### A search among crystals that contain selenium for a crystal with a given density

Among 11 crystals that contain selenium, we seek one whose density equals 10.69 g/cm³ within 0.20 g/cm³. The density is computed with PBE in GPAW 26.7.0, for a single candidate per run.

The table below lists the mean atomic mass of each candidate, which is already known.

| candidate | structure | mean atomic mass (u) |
|---|---|---|
| Nb2GeSe | Imm2 | 84 |
| Li2Se | antifluorite | 31 |
| Pt3Sb2Se2 | I2_13 | 141 |
| MgZn2SeS2 | P3m1 | 50 |
| NaAuSe | P4/nmm | 100 |
| Li3PSe2S2 | P-42m | 34 |
| MgPbSeS | P4/mmm | 86 |
| TaNbSe5 | Pm | 96 |
| Zn2CdSeS2 | Imm2 | 64 |
| In2CuSe3Br | P1 | 87 |
| SiPb2Se4 | P2_1/c | 108 |

Among crystals that contain selenium, a higher mean atomic mass mostly goes with a higher density, as earlier results show. We use this to choose which candidate to calculate.

The first candidate is NaAuSe. Its density comes out as 7.45 g/cm³. That is too low, so a crystal with a higher mean atomic mass is next: Pt3Sb2Se2, with a mean atomic mass of 141 u. It gives 10.78 g/cm³. The search is complete: this is the crystal we were after, found after two runs.